# Searching crystals that contain selenium for a chosen minimum direct gap

Out of 14 crystals that contain selenium, one with a minimum direct gap of 1.13 eV is sought, within 0.10 eV. Each candidate is calculated in turn with r2SCAN in VASP. The crystal structures were relaxed beforehand with PBEsol.

For each candidate, the mean atomic mass is already available:

\begin{tabular}{lrr}
\hline
candidate & structure & mean atomic mass (u) \\
\hline
Zn3Cd2SeS4 & R3m & 62.82 \\
Ag4Bi4Se7S & R3m & 115.77 \\
BaHg2Si2Se7 & Pc & 95.62 \\
Cd2Pb3SeS4 & R3m & 105.36 \\
Ge2SnTe2Se & Cm & 99.69 \\
ZrHfSn2Se8 & C2 & 94.91 \\
Ba2SrSeO6 & R-3 & 53.72 \\
Zn7Se2S5 & I-4m2 & 55.42 \\
PbSe & rock salt & 143.09 \\
GaHgSe2Br & P2/m & 101.63 \\
SnPb2TeSe2 & Imm2 & 136.44 \\
Pb2TeSeO6 & Pm & 71.70 \\
Cd2HgSeS2 & P3m1 & 94.75 \\
ZnCdTeSe & R3m & 96.09 \\
\hline
\end{tabular}

In crystals that contain selenium, as earlier results show, the minimum direct gap mostly falls as the mean atomic mass rises: a higher mean atomic mass goes with a smaller minimum direct gap. This guides the search.

The first calculation, for Zn3Cd2SeS4, gives 1.81 eV.

That is too high, so the next candidate has a higher mean atomic mass: Pb2TeSeO6, with 71.70 u. It gives 3.02 eV.

The value for Pb2TeSeO6 moved the wrong way. The rule of thumb based on the mean atomic mass is only a guide, and the search continues. Since the value is too high, SnPb2TeSe2 is chosen next for its higher mean atomic mass, 136.44 u. It gives 0.19 eV.

The last two results, on a straight line, point to a mean atomic mass of about 114.94 u. Among those left, Ag4Bi4Se7S is closest with 115.77 u. Its result is 1.09 eV.

This crystal meets the target, which ends the search after four runs.